Screening crystals with the cubic perovskite structure for a target band gap

Using Quantum ESPRESSO with PW91, the band gap is calculated for one of 10 crystals with the cubic perovskite structure after another, until one comes within 0.1 eV of 0.5 eV.

The volume per atom of each candidate comes from earlier calculations and is collected in the following table.

| candidate | volume per atom (Å³) |
|---|---|
| CaTiO3 | 11.685 |
| BaTiO3 | 12.970 |
| KBiO3 | 15.589 |
| TlBiO3 | 15.968 |
| GeSnO3 | 13.284 |
| RbBiO3 | 16.143 |
| CsBiO3 | 17.098 |
| NaTaO3 | 12.485 |
| BaSnO3 | 14.575 |
| SrTiO3 | 12.179 |

As a guide, earlier results show that crystals with the cubic perovskite structure with a larger volume per atom mostly have a smaller band gap. The first crystal calculated is RbBiO3. Its band gap is 0.0 eV. The value falls short, so the search turns to KBiO3, whose volume per atom is smaller at 15.589 Å³. Its result is 0.0 eV. Too low. Moving to a smaller volume per atom, the next choice is BaSnO3 (14.575 Å³), which yields 0.4 eV. This crystal is within the tolerance, and the search is complete.